To find the biaxial strain in the (10-10) plane that brings the density of states near the Fermi level of LaRu3Si2 (P6/mmm) to 0.96 states/eV per atom within 0.01 states/eV per atom, a series of PBE+SOC calculations was run in GPAW. The calculations start from structures that had been relaxed with PBEsol. Calculations are, however, available only at -1, 0, +1 and +2 %, so the answer must be drawn from these settings alone.

A first calculation at 0 % produces 0.93 states/eV per atom. To learn how the value responds, a second calculation is carried out at -1 %, the first having come out too low. It yields 0.89 states/eV per atom. On a linear estimate, the target should be met at approximately +0.7 %. The closest setting on offer is +1 %, and there the result is 0.96 states/eV per atom. The target of 0.96 states/eV per atom is thereby met to within the tolerance, and the search stops here.